Progress report: searching crystals of space group Cm for a chosen volume per atom

Which of the 11 crystals of space group Cm reaches a volume per atom of 15.5 Å³, within 0.7 Å³? We answer this by calculating candidates one at a time with PBE in the unnamed code. Below is the mean atomic mass of each candidate, which is available before any of the new calculations.

<table>
<tr><th>candidate</th><th>mean atomic mass (u)</th></tr>
<tr><td>TaCl3F</td><td>61</td></tr>
<tr><td>H</td><td>1</td></tr>
<tr><td>GeSn3O4</td><td>62</td></tr>
<tr><td>BiTe</td><td>168</td></tr>
<tr><td>GaP</td><td>50</td></tr>
<tr><td>Sn3PbS4</td><td>86</td></tr>
<tr><td>NaF</td><td>21</td></tr>
<tr><td>Al6N</td><td>25</td></tr>
<tr><td>Ge2Sb2Te5</td><td>114</td></tr>
<tr><td>TaPtGe4</td><td>111</td></tr>
<tr><td>Ga3AlAs4</td><td>67</td></tr>
</table>

A useful guide comes from earlier results for crystals of space group Cm: where the mean atomic mass is higher, the volume per atom is mostly larger as well. For the first candidate, GaP, the result is 20.9 Å³. Since the value is too high, we picked NaF, which has a lower mean atomic mass of 21 u. The result is 14.1 Å³. The last two results define a straight line that reaches the target at a mean atomic mass of about 27 u. Among those left, Al6N is closest (25 u), and its result is 15.5 Å³. This crystal meets the target within the tolerance, so no further candidates were needed after three runs.